For Se (P3_221), the share of Se replaced by S is sought at which the band gap comes to 1.0 eV, with a tolerance of 0.1 eV. Each run is an HSE06@PBE calculation in GPAW. The structures were taken from an earlier relaxation with PBE+D3(BJ). Calculations are available only at 0, 33.3, 66.7, 83.3 and 100 %.

Beginning at 33.3 %, the calculation returns 1.6 eV. The result lies above the target. To find out which way to move, a second run is made at 83.3 %, giving 2.3 eV. This moved away from the target. The search therefore turns to the other side, at 0 %, which gives 1.0 eV. This lies within the tolerance, and the search ends after three runs.